Searching crystals of space group P-62m for a target effective hole mass

Among 9 crystals of space group P-62m, one with an effective hole mass of 0.70 mₑ, within 0.05 mₑ, was searched for by calculating candidates one by one with PBE in GPAW 26.7.0. Earlier calculations provide the band gap for every candidate, as given below.

\begin{tabular}{lr}
\hline
candidate & band gap (eV) \\
\hline
Cs5AgS3 & 0.92 \\
Ba2NaLiSb2 & 0.74 \\
CaMgCdS3 & 1.60 \\
CaLiAs & 1.27 \\
Lu3CuTe2S3 & 1.55 \\
LiO & 1.96 \\
Ba2NaLiP2 & 0.81 \\
Ba2NaLiBi2 & 0.43 \\
Ba2NaLiAs2 & 0.68 \\
\hline
\end{tabular}

The choice of the next candidate was based on earlier results for crystals of space group P-62m, in which a larger band gap mostly accompanies a larger effective hole mass. With LiO as the first candidate, the effective hole mass is 1.53 mₑ. Being too high, the value calls for a smaller band gap. For Lu3CuTe2S3, with 1.55 eV, the result is 0.66 mₑ. Since its value matches the target of 0.70 mₑ within the tolerance, this crystal is the one that was looked for.